The search covers 12 crystals that contain tellurium and looks for an effective hole mass of 0.216 mₑ, allowing 0.020 mₑ. Candidates are calculated singly with rVV10, using Quantum ESPRESSO. Each candidate's minimum direct gap has been calculated before, and the table below summarizes these results.

```
candidate	structure	minimum direct gap (eV)
Al4TeSeS2	P3m1	1.025
YSiTe3	P-31m	0.932
SrCaTe2	P4/mmm	1.544
GeSb2Te2Se2	R3m	0.399
Sn4TeSeS2	Pm	0.728
Te2C	rutile	1.201
GeSnBi4Te8	C2/m	0.398
WMo3Te8	Pmm2	0.763
PbBi2Te4	R-3m	0.392
PbAs2Te2O2	R-3m	0.506
Bi2TeSe2	R-3m	0.443
Pb4TeSeS2	Pm	0.433
```

In earlier results for crystals that contain tellurium, crystals whose minimum direct gap is larger mostly have an effective hole mass that is larger, which serves as a guide for the selection.

The search starts with Te2C, and the calculation gives 0.400 mₑ.

Since the result lies above the target, a crystal with a smaller minimum direct gap is taken next: Al4TeSeS2, at 1.025 eV, which gives 0.307 mₑ.

From the last two points, a linear estimate suggests a minimum direct gap of roughly 0.853 eV. The candidate nearest to this is YSiTe3, with 0.932 eV, and its result is 0.453 mₑ.

Against the rule of thumb, the result for YSiTe3 lies further from the target than before, so the minimum direct gap does not account for everything. The search proceeds. Since the result lies above the target, a crystal with a smaller minimum direct gap is taken next: WMo3Te8, at 0.763 eV, which gives 1.330 mₑ.

Here the rule of thumb fails: WMo3Te8 moves the result away from the target, showing that the minimum direct gap alone does not determine it. The workflow continues with another candidate. With the last result too high, PbBi2Te4 is chosen next for its smaller minimum direct gap of 0.392 eV. Its calculation gives 0.112 mₑ.

A linear estimate based on the last two results points to a minimum direct gap of about 0.424 eV, so Pb4TeSeS2, whose minimum direct gap of 0.433 eV is nearest among those left, is calculated next. It gives 0.218 mₑ.

This crystal satisfies the target within the tolerance, which ends the search after six runs.